This search asks which strain along [0001] under uniaxial stress gives NiCu2Ag (R3m) a density of 9.17 g/cm³, to within 0.01 g/cm³. Each step is a MACE-MPA-0 calculation in MACE 0.3.16. Only the settings -2, -1, 0, +1 and +2 % are available for calculation.

A first calculation at 0 % yields 9.12 g/cm³. The value so far is too low. Since stretching a crystal usually lowers its density, the next run moves to -2 %, which gives 9.21 g/cm³. A straight line through the last two runs reaches the target at about -1.1 %. The nearest available setting is -1 %, and it gives 9.17 g/cm³. This result lies close enough to the target of 9.17 g/cm³, and the search ends after three runs.